## Finding a target ionisation energy among films that contain cadmium

Among 13 films that contain cadmium, which one has an ionisation energy of 4.09 eV, within 0.05 eV? I find out with r2SCAN calculations in the unnamed plane-wave code, one crystal at a time. Before these calculations, I relaxed the crystal structures with a different method, PBE. For each candidate, the band gap is known from earlier work, and I collect the values in the following table.

```
candidate           crystal structure                     film  band gap (eV)
MgZn3CdCuO6(10-10)                  –  10 Å, Cu at the surface            1.0
Mg2ZnCdO4(010)                     Cm                    6.7 Å            2.2
Ca2Zn3CdSb4(10-11)                  –  14 Å, Cd at the surface            0.7
CdHg4TeSe4(010)                  Imm2                    9.0 Å            0.8
Cd3TeS2(11-20)                  P-3m1                    8.0 Å            0.7
CdPbTe2(10-10)                   R-3m                    7.8 Å            1.1
Cd2HgTe2Se(010)                  Imm2                    6.9 Å            1.4
CdS(10-10)                   wurtzite                   10.9 Å            1.8
CdPbSeS(11-20)                    R3m                    4.2 Å            2.2
CdHgTeSe(11-20)                  P3m1                    4.5 Å            2.1
Cd5Te4Se(010)                     R3m                    9.3 Å            1.7
MgZn3CdGeO6(10-10)                  –  10 Å, Ge at the surface            1.6
CdSnTe3(11-20)                    R3m                    8.9 Å            1.0
```

For films that contain cadmium, a larger band gap has mostly gone with a higher ionisation energy in earlier results, and this guides my choice.

1. Starting with Mg2ZnCdO4(010), I find 5.95 eV.
2. The result is above the target. I therefore choose Ca2Zn3CdSb4(10-11), with a smaller band gap of 0.7 eV, and get 4.10 eV.

So this crystal is the one I wanted, and I stop here.